The task is to find the biaxial strain in the (11-20) plane at which AlIn3O6 (R3) has a density of 6.45 g/cm³, within 0.01 g/cm³. The calculations use MACE-MPA-0 in MACE. The available settings are limited to 0, +0.5, +1 and +1.5 %.

At 0 %, the first calculation gives 6.52 g/cm³. So far the value is too high. It is known that stretching a crystal usually lowers its density. This points to +0.5 % as the next setting. The result is 6.48 g/cm³. A linear estimate from the last two runs puts the target at about +0.88 %. The closest setting on offer is +1 %. It gives 6.45 g/cm³. The target is met at +1 %, with 6.45 g/cm³. That took three runs.